Here the mean nearest-neighbour distance of In2O3 (R-3c) should come out at 2.078 Å, within 0.003 Å. The unknown is the thickness of a film with (0001) faces. We search for it with PBEsol runs in GPAW. Only a fixed set of settings is allowed: 4.9, 7.3, 9.7 and 12.1 Å.

To begin, we take 12.1 Å. This yields 2.086 Å.

The first setting was the outermost one available. Its value was too high. So the remaining choices all lie on one side. We try 7.3 Å next and obtain 2.064 Å.

The target is now bracketed by 7.3 Å and 12.1 Å. In between lies 9.7 Å. There the value is 2.078 Å.

That lies within the tolerance. The search is complete after three runs.